Using PBEsol in VASP, we look for the pressure that brings the elastic constant C13 of ZrH2 (I4/mmm) to 146.4 GPa, with a tolerance of 2.0 GPa. The available settings are limited to 0, 5, 10 and 15 GPa.

Our first try is at 0 GPa, which gives 113.8 GPa. The first run already used a setting at one end of the range, and its result came out too low. That leaves only the settings on one side, so the next run uses 10 GPa, which gives 146.9 GPa. The result is close enough to the target, so we are done after two runs.